The question was which of 11 crystals that contain scandium reaches an electronic permittivity of 5.84 within 0.20, and we answered it by calculating one candidate at a time with PBEsol in the unnamed code. The table below lists the minimum direct gap of each candidate, as known from earlier calculations.

```
candidate,minimum direct gap (eV)
LaScO3 (P-6m2),1.9
LuScF6 (P2/m),5.1
Y2ScAg3O6 (C2/m),2.5
ScGa5N6 (P3m1),2.0
Sc4GaN5 (I4/m),1.3
Sc2Al2InN5 (C2/m),2.0
ScAl2B2N5 (R3m),2.8
Sc6AsN5 (P31m),1.7
Sc2AlIn2N5 (R3m),2.2
ScAuO2 (P6_3/mmc),1.9
YScV2O8 (I-4),2.5
```

For crystals that contain scandium, earlier results show a lower electronic permittivity mostly where the minimum direct gap is larger, so this trend guides the search.

The first candidate is Sc2Al2InN5, whose electronic permittivity comes out as 7.87. The value is above the target, and the next candidate therefore has a larger minimum direct gap. For ScAl2B2N5, with 2.8 eV, the result is 5.74. The target, 5.84, is thus matched within the tolerance, and the search ends with this crystal after two runs.